This memo describes a search among 17 crystals with the cubic perovskite structure for a crystal whose elastic constant C44 is 72.43 GPa, within 3.00 GPa. Each candidate is calculated in turn with SevenNet-0 in SevenNet.

The table below lists the mean nearest-neighbour distance of every candidate, taken from earlier calculations.

| candidate | mean nearest-neighbour distance (Å) |
|---|---|
| RbHgF3 | 2.51 |
| TaHgO3 | 2.18 |
| CaNbO3 | 2.19 |
| BaInH3 | 2.33 |
| CsCdI3 | 3.27 |
| CsTlI3 | 3.40 |
| CsCdF3 | 2.47 |
| SrPbO3 | 2.32 |
| LaScO3 | 2.21 |
| SrHfO3 | 2.24 |
| PbTiO3 | 2.15 |
| LuCuO3 | 2.03 |
| KCdF3 | 2.42 |
| RbCdF3 | 2.44 |
| KMgF3 | 2.20 |
| BaCuF3 | 2.31 |
| LiCdF3 | 2.39 |

Since earlier results for crystals with the cubic perovskite structure mostly pair a larger mean nearest-neighbour distance with a lower elastic constant C44, the mean nearest-neighbour distance of each candidate serves as a guide to its elastic constant C44.

First, CsCdF3 is calculated, giving 20.08 GPa. This is too low, so the next candidate has a smaller mean nearest-neighbour distance: PbTiO3, whose mean nearest-neighbour distance is 2.15 Å. It gives 85.00 GPa. A straight line through the last two results puts the target at a mean nearest-neighbour distance of about 2.21 Å. Of the candidates left, LaScO3 comes nearest, at 2.21 Å, and it gives 70.34 GPa. This is the crystal the search was looking for.